This search aimed to find the biaxial strain in the (001) plane that brings the density of ZrTiPb2O6 (P4mm) to 7.38 g/cm³, within 0.01 g/cm³. All runs used PBE in Quantum ESPRESSO 7.5. The possible settings were -3, -2, -1 and 0 %, and runs were restricted to these.

The search began at 0 %. The result was 7.53 g/cm³. After the first run at the end of the range gave too high a value, the only settings left were on one side of it. We ran -1 % next. The result was 7.46 g/cm³. Following a straight line through the last two points, the target should be reached near -2.1 %. We used -2 %, the nearest available setting, and obtained 7.38 g/cm³. The target was met at -2 % with 7.38 g/cm³.